Crystals that contain gallium screened for minimum direct gap

The task is to find, among 10 crystals that contain gallium, one with a minimum direct gap of 3.003 eV, within 0.090 eV. Candidates are calculated one by one with PBE+D3 in VASP 6.6.1. The crystal structures were relaxed beforehand with PBEsol. The table lists the mean atomic mass of each candidate, which is already known:

```
candidate	structure	mean atomic mass (u)
GaAlAs2	R3m	62
Al2GaInO6	Cm	33
GaAlN2	P3m1	31
Ga2O3	R-3c	37
Ga2O3	C2/m	37
GaP	zinc blende	50
Al4GaAs5	I-4	55
AlGaInSb3	Imm2	96
AlGaO3	Cm	29
AlGaBP3	Imm2	33
```

Earlier work on crystals that contain gallium links mean atomic mass to minimum direct gap. A higher mean atomic mass mostly comes with a smaller minimum direct gap. The choice of candidates follows this. For the first candidate, Al4GaAs5, the minimum direct gap is 1.643 eV. Too low. Next comes AlGaO3, whose mean atomic mass is lower at 29 u. Its result is 3.358 eV. The result is above the target, so we pick a crystal with a higher mean atomic mass. This is Ga2O3 (R-3c), with 37 u. It yields 3.039 eV. The search ends with Ga2O3 (R-3c), at 3.039 eV, after three runs.